The aim is to find the biaxial strain in the (001) plane at which Sr2HfSnO6 (C2/m) has a band gap of 3.562 eV, within 0.020 eV. Each run is a PBE calculation in ABINIT. Calculations are limited to -1, 0, +1 and +2 %.

At -1 %, the result is 3.968 eV.

Because the first run sat at the edge of the range and its value was too high, the search can only move in one direction. +1 % is next and yields 3.705 eV.

From the last two runs, a linear estimate gives roughly +2.1 %. The closest setting that can be used is +2 %. It yields 3.550 eV.

This matches the target within tolerance. Three runs in total.